Our aim is a minimum direct gap of 2.49 eV for ZrZnAl2N4 (Pm), within 0.01 eV. The setting to vary is the pressure, and each run is a PBEsol calculation in VASP 6.6.1. Runs can be done at 0, 3, 6 and 9 GPa, but not at any setting in between or beyond.

At 0 GPa, the first result is 2.47 eV.

The value from the first run, taken at one end of the settings, is too low. Settings on one side are all that is left to try. Next comes 3 GPa, giving 2.53 eV. Between 0 GPa and 3 GPa, two neighbouring settings, the result crosses the target of 2.49 eV, yet neither result is close enough to count. The best we can offer is 0 GPa, which gives 2.47 eV. Linear interpolation places the target near 1.0 GPa.